## Reaching a target volume per atom in B2PN (Pmm2) by varying the pressure

This study searches for the pressure that brings the volume per atom of B2PN (Pmm2) to 11.940 Å³, to within 0.030 Å³, using rev-vdW-DF2 calculations in Quantum ESPRESSO 7.5. Runs can be performed at 0, 0.5, 1 and 1.5 GPa, and at no settings in between.

We start at 0 GPa, where the calculation yields 12.534 Å³. At this point the result is too high. It is known that pressure lowers the volume per atom. This points the search toward 0.5 GPa, where the value is 12.314 Å³.

From the last two runs, a linear estimate puts the target at about 1.35 GPa. The closest setting available is 1.5 GPa, and there the result is 11.956 Å³. Since this falls within the tolerance, the search is finished.